## Tuning the band gap of SnPbO2 (P4mm) by biaxial strain in the (001) plane

The biaxial strain in the (001) plane is sought at which the band gap of SnPbO2 (P4mm) comes to 0.535 eV, to within 0.020 eV. Runs use r2SCAN+rVV10 with VASP. The entries for this crystal cover -4.5, -3, -1.5 and 0 % and no other settings.

The first run, at 0 %, gives 0.731 eV.

Because the first run, at the end of the range, gave too high a value, all remaining candidates lie on one side. The next is -1.5 %, with a result of 0.547 eV. This value is close enough to 0.535 eV, so no further runs are needed. Total: two runs.